### A search among crystals that contain aluminium for a chosen volume per atom

Calculations in the unnamed code with PBE give the volume per atom of one candidate at a time. The search covers 10 crystals that contain aluminium. The target is 20.0 Å³, within 0.5 Å³.

The mean atomic mass of each candidate is already known:

| candidate | structure | mean atomic mass (u) |
|---|---|---|
| YAlGa2N4 | R3m | 38.9 |
| AlGa5N6 | R3 | 38.3 |
| Al2Ga2As3P | Fmm2 | 56.1 |
| TiAl2Co3 | Pmma | 46.4 |
| AlB2Sb3P6 | P31m | 50.0 |
| Al2Ga3Sb4As | R3m | 82.5 |
| ScAlIn2N4 | P2/m | 44.7 |
| MnAl2Cu | P4/mmm | 43.1 |
| ScAl3C3 | P6_3/mmc | 23.1 |
| Al9Ru2 | P2_1/c | 40.5 |

Among crystals that contain aluminium, a higher mean atomic mass mostly goes with a larger volume per atom. Earlier results show this. We use it to pick the next candidate. The search begins with YAlGa2N4. It gives 10.7 Å³. The value is below the target. Next is AlB2Sb3P6, with a higher mean atomic mass of 50.0 u. It gives 20.3 Å³. It meets the tolerance. This crystal is the answer, found after two runs.